**Finding a crystal with a target density of states near the Fermi level among crystals of space group I4mm**

Which of 9 crystals of space group I4mm has a density of states near the Fermi level of 0.242 states/eV per atom, within 0.009 states/eV per atom? To answer this, we run LDA calculations in Quantum ESPRESSO 7.5, one candidate at a time.

Earlier calculations give the volume per atom of each candidate, as listed below.

```
candidate  volume per atom (Å³)
BaAl2AuGe                 21.26
Ni6SbSe2                  13.24
SrAlAg2Sb                 22.16
SrAuGe3                   20.60
SnP                       21.21
CoNiIrSi6                 13.26
TiNiCu                    12.02
BaCaVO4                   12.78
CaVPbO4                   12.11
```

To choose the next candidate, I rely on earlier results for crystals of space group I4mm: those with a larger volume per atom mostly have a lower density of states near the Fermi level. We start with BaCaVO4, whose density of states near the Fermi level comes out at 0.358 states/eV per atom. Because the result is too high, we move to a larger volume per atom and choose CoNiIrSi6 (13.26 Å³). Its result is 0.278 states/eV per atom. To bring the result down, we look for a crystal with a larger volume per atom. SrAuGe3, at 20.60 Å³, gives 0.241 states/eV per atom. SrAuGe3 meets the target with 0.241 states/eV per atom, after three runs.